# Search over strain along [001] under uniaxial stress for a target band gap in La2NiO4 (I4/mmm)

For La2NiO4 (I4/mmm), we vary the strain along [001] under uniaxial stress until the band gap matches 0.58 eV within 0.02 eV. All runs use PBEsol+DMFT in w2dynamics 1.1.5 on the bands of Quantum ESPRESSO 7.5. The crystal structures come from a prior relaxation with r2SCAN. The DMFT results are for the paramagnetic state at 600 K. The available settings are limited to 0, +1.5, +3 and +4.5 %.

At +1.5 %, the first calculation yields 0.74 eV. The result lies above the target, so we probe 0 % to see which way the value moves. This run gives 0.94 eV. From a straight line through the two most recent runs, the target lies at roughly +2.7 %. At +3 %, the closest available setting, we find 0.67 eV. The last two runs define a straight line that meets the target at about +4.0 %. We therefore calculate at +4.5 %, the nearest option, which gives 0.58 eV. The search ends at +4.5 %, which gives 0.58 eV and thus meets the target.